Which of 12 point defects in crystals that contain molybdenum has a substitution energy of -0.5 eV, within 0.1 eV? We calculated the substitution energy for one candidate at a time with rVV10 in the unnamed code. For each candidate, the change in volume per atom from earlier calculations is as follows:

```
candidate    crystal structure                      defect  change in volume (%)
TiMo3Te2Se6               Imm2  As-doped, cell of 24 atoms                -0.305
MoTeSe                   P-6m2  Sb-doped, cell of 24 atoms                -0.228
MoO3                    P2_1/m  Bi-doped, cell of 32 atoms                 1.371
W2Mo2TeS7                 P3m1   P-doped, cell of 36 atoms                -0.326
MoSeS                    P-6m2  As-doped, cell of 24 atoms                -0.311
WMo3Te8                  P-6m2  Se-doped, cell of 36 atoms                -0.778
WMoS4                    P-6m2  Sb-doped, cell of 24 atoms                 3.171
TiMoSe2S2                 P3m1   F-doped, cell of 24 atoms                -1.768
WMoTe3S                   P3m1   V-doped, cell of 24 atoms                -0.202
WMoSn2S8                  Pmm2  Ga-doped, cell of 24 atoms                -0.486
TaWMo2S8                  Pmm2  Cl-doped, cell of 24 atoms                -0.958
Mo2Te3Se                  P3m1  As-doped, cell of 36 atoms                -1.394
```

Among earlier results for point defects in crystals that contain molybdenum, those with a larger change in volume per atom mostly have a higher substitution energy, which guides the choice here.

Starting with As-doped Mo2Te3Se, we obtain 0.5 eV. The value is too high, so the next candidate, F-doped TiMoSe2S2, has a smaller change in volume per atom (-1.768 %). It yields -0.5 eV. This crystal matches the target of -0.5 eV, and the search stops.